The task is to find, among 12 crystals of three elements, one whose longitudinal speed of sound equals 6.6 km/s to within 0.1 km/s. Candidates are calculated one after another with LDA, using CP2K 2026.2. For each candidate, the mean atomic mass is available in advance, as shown here.

```
candidate     structure  mean atomic mass (u)
Cd2TeSe          Pmn2_1                 107.8
Al3AsP2           I-4m2                  36.3
Co2NiTe4         spinel                  98.1
TiNiGe     half-Heusler                  59.7
In4SbP3           P-43m                  84.2
YAlO3              Imma                  32.8
Pb2SeS             R-3m                 131.4
ZnCd2S3            P3m1                  64.4
GaInP2            P-4m2                  61.6
Zn2CdSe3           P3m1                  80.0
Cd2TeS              R3m                  96.1
In2SbAs           P-4m2                 106.6
```

The choice of candidates is guided by a trend seen in earlier results for crystals of three elements, in which a higher mean atomic mass is mostly accompanied by a lower longitudinal speed of sound.

Calculated first, In2SbAs has a longitudinal speed of sound of 3.8 km/s.

Too low, then. Moving to a lower mean atomic mass leads to GaInP2 (61.6 u), for which the calculation returns 5.4 km/s.

The last result lies below the target, which points to a crystal with a lower mean atomic mass. Al3AsP2, at 36.3 u, produces 7.1 km/s.

With the value above the target, TiNiGe is chosen for its higher mean atomic mass of 59.7 u. Its result is 6.6 km/s.

This crystal fulfils the requirement, and no further candidates need to be examined.